The question is this. At which biaxial strain in the (110) plane does the density of SrF2 (fluorite) reach 4.10 g/cm³, within 0.01 g/cm³? We answer it with calculations using PBE+D3(BJ) in CP2K 2026.2. Not every setting can be computed. The runs are limited to -1.2, 0, +1.2 and +2.4 %.

The first run, at 0 %, gives 4.16 g/cm³. Here the result is too high. Since stretching a crystal usually lowers its density, we can tell where to look rather than guess. The next run uses +1.2 %, and it yields 4.10 g/cm³. The result lies within the tolerance, so no further runs are needed.